The question addressed was at what biaxial strain in the plane normal to [111] the volume per atom of Mg2Sn (Fm-3m) would be 23.8 Å³, with a tolerance of 0.1 Å³. It was answered by a series of LDA calculations in the unnamed code. The calculations were restricted to -2.5, -1.25, -0.83 and 0 %, and no other settings were available.

The first run, at 0 %, gave 24.7 Å³. The current value was too high, and because stretching a crystal usually gives it more volume, the search turned to the side this implied. At -1.25 % the result was 24.2 Å³. Drawing a straight line through the two most recent results gave an estimate of about -2.25 %. At -2.5 %, the nearest setting available, the value was 23.8 Å³. This value satisfied the tolerance set for the target, and the search finished after three runs in total.